At which pressure does the shear modulus of Ta (bcc) reach 27.9 GPa, within 0.5 GPa? Calculations with PET-OMAD-S in UPET 0.3.1 answer this. The available settings are 0, 4, 8, 12 and 16 GPa. No others can be used.

First, a run at 0 GPa. It gives 25.8 GPa.

The search started from an extreme setting. That run gave a value that was too low. All remaining settings therefore lie on one side. The next choice was 8 GPa, which gave 30.0 GPa.

Drawing a straight line through the last two results gives about 4.0 GPa. The run at 4 GPa, the nearest setting, yields 27.8 GPa.

The result lies within the tolerance. No further runs are needed.